The aim of this part was to find the shear strain between [100] and [010] at which the band gap of Zr3HfO8 (Pmm2) reached 3.97 eV, within 0.01 eV. To answer this, calculations were run with LDA in GPAW 26.7.0. Before these calculations, all structures had been relaxed with PBEsol. For this question, the available settings were 0, +1.5, +3 and +4.5 %, and each run used one of these values.

I started at +1.5 %, which gave 4.03 eV. The value was above the target. Since one run could not show the direction, a second run was made at +4.5 %, which gave 3.87 eV. The last two runs, joined by a straight line, pointed to about +2.6 %. Since the nearest available setting was +3 %, the run was made there. It gave 3.97 eV. Since this lay within the tolerance, no further runs were needed, and three runs had been made in total.